The volume per atom of Si3N4 (P6_3/m) as a function of pressure

I now ask what pressure brings the volume per atom of Si3N4 (P6_3/m) to 10.139 Å³, allowing a tolerance of 0.010 Å³. To find out, I carried out a series of LDA calculations in CP2K 2026.2. The available data are limited to the settings 0, 2.5, 5 and 7.5 GPa.

At 0 GPa, the starting point, the result is 10.238 Å³. It is known that pressure lowers the volume per atom. With the current value too high, this points me towards 5 GPa, where the result is 10.039 Å³.

Drawing a straight line through the two most recent points, I expect the target at about 2.5 GPa. The nearest setting I can use is 2.5 GPa, giving 10.136 Å³. This lies within the tolerance of the target, so I end the search here, after three runs.